# Screening crystals of space group Pmm2 for a given density

The aim is to find, among 10 crystals of space group Pmm2, one with a density of 4.0 g/cm³, within 0.1 g/cm³. Candidates are calculated one after the other with PBE in VASP 6.6.1. The candidates and their known mean atomic masses:

\begin{tabular}{lr}
\hline
candidate & mean atomic mass (u) \\
\hline
B4SbP3 & 32.24 \\
GaB3As4 & 50.23 \\
AlBSb3P2 & 66.43 \\
GaC2N & 26.94 \\
Al3BP4 & 26.96 \\
SrMg3 & 40.13 \\
CrIn2N2 & 61.93 \\
SrNb & 90.26 \\
Si8O15 & 20.20 \\
Zn3CdTe4 & 102.37 \\
\hline
\end{tabular}

The search is guided by earlier results for crystals of space group Pmm2, in which a higher mean atomic mass mostly came with a higher density.

The first candidate is SrNb. Its density comes out as 5.6 g/cm³. The result exceeds the target. Next comes GaB3As4, whose mean atomic mass is lower at 50.23 u. Result: 5.2 g/cm³. The value is too high. The candidate GaC2N has a lower mean atomic mass, 26.94 u, and its result is 5.2 g/cm³. Since the value is above the target, the search moves to a lower mean atomic mass. Si8O15, at 20.20 u, yields 4.0 g/cm³. With this result inside the tolerance, the crystal is identified and the search is complete after four runs.